**Finding the right strain along [001] under uniaxial stress for a target volume per atom of Al4SbP3 (P-43m)**

At what strain along [001] under uniaxial stress is the volume per atom of Al4SbP3 (P-43m) equal to 22.45 Å³, within 0.01 Å³? We settle this with PBEsol calculations in VASP 6.6.1. Only the settings -1, 0, +1 and +2 % can actually be computed here.

Our first calculation is at +1 %, and it gives 22.52 Å³. So far the result is too high. We know that stretching a crystal usually gives it more volume. That points us to -1 %, and this run gives 22.37 Å³. A straight line through the last two runs reaches the target at about +0.1 %. The nearest available setting is 0 %, and it gives 22.45 Å³. This is within the tolerance, and no further runs are needed.